# Screening crystals of space group Cm for a target minimum direct gap

The task is to find, among 12 crystals of space group Cm, a crystal whose minimum direct gap is 4.5 eV to within 0.1 eV. The minimum direct gap is computed with r2SCAN+D3(BJ) in VASP, one crystal after another. The table below lists the volume per atom for each candidate, taken from earlier calculations.

```json
[
  {"candidate": "WMo3Se6S2", "volume per atom (Å³)": 19.85},
  {"candidate": "GeSnBi4Se8", "volume per atom (Å³)": 28.03},
  {"candidate": "Mo2TeSe2S", "volume per atom (Å³)": 20.94},
  {"candidate": "W3Se2S4", "volume per atom (Å³)": 18.81},
  {"candidate": "AlGaB2N4", "volume per atom (Å³)": 8.24},
  {"candidate": "Sc2Te2S", "volume per atom (Å³)": 26.77},
  {"candidate": "W2MoSeS5", "volume per atom (Å³)": 18.39},
  {"candidate": "W2MoSe3S3", "volume per atom (Å³)": 19.33},
  {"candidate": "Ga3In3Se4S2", "volume per atom (Å³)": 26.14},
  {"candidate": "Hf3Te2Se3S", "volume per atom (Å³)": 26.68},
  {"candidate": "Bi2As4Te8Se", "volume per atom (Å³)": 29.77},
  {"candidate": "AlGa2In3Se3S3", "volume per atom (Å³)": 25.32}
]
```

What we know from crystals of space group Cm is that a larger volume per atom tends to come with a smaller minimum direct gap. The choice of candidates follows from this. Starting with Bi2As4Te8Se, we find a minimum direct gap of 0.5 eV. As the value falls short of the target, the next candidate is chosen with a smaller volume per atom. This is AlGaB2N4 (8.24 Å³), which yields 4.5 eV. The calculation for AlGaB2N4 gives 4.5 eV, which meets the target of 4.5 eV, after two runs.